Determination of the strain along [0001] under uniaxial stress at which NbMoN2 (P6_3/mmc) attains a specified volume per atom

For NbMoN2 (P6_3/mmc), the strain along [0001] under uniaxial stress is to be found at which the volume per atom equals 10.604 Å³ within 0.007 Å³. Runs are made with PBE in VASP. Runs are limited to the following settings: 0, +0.8, +1.6 and +2.4 %.

At 0 %, a value of 10.466 Å³ is obtained. The current value being too low, the next setting is taken on the side indicated by the fact that stretching a crystal usually gives it more volume. At +1.6 %, 10.556 Å³ is found.

The last two runs, joined by a straight line, put the target at roughly +2.45 %. The run is made at +2.4 %, the nearest available setting, and gives 10.604 Å³. Agreement with the target within the tolerance is reached, and the search is closed, three runs having been made.